Target: density of ZnSnO2 (P4mm) at 6.303 g/cm³ ± 0.040 g/cm³. Variable: pressure. Method LDA, program VASP. Runs are available only at 0, 1, 2 and 4 GPa.

The first calculation, at 2 GPa, gives 6.012 g/cm³.

The result is too low, and pressure raises the density. That points to 4 GPa, which was run next and gives 6.299 g/cm³. The result is close enough to 6.303 g/cm³. Search ends.